What biaxial strain in the (001) plane puts the density of TaNb3C2N2 (Pmm2) at 8.922 g/cm³? Within 0.010 g/cm³ is good enough. We try settings one by one with BLYP in SIESTA 5.4.2. We can't pick any setting we like. We can run at 0, +0.5, +1 and +1.5 %, and only there.

Start with +0.5 %. It comes out at 8.991 g/cm³. Our value is too high. Because stretching a crystal usually lowers its density, the next step is +1.5 %. It gives 8.864 g/cm³. Put a straight line through those two points. The target sits at roughly +1.04 %. We run +1 %, the nearest setting, and get 8.927 g/cm³. This one is within the tolerance. So we are finished. It took three runs.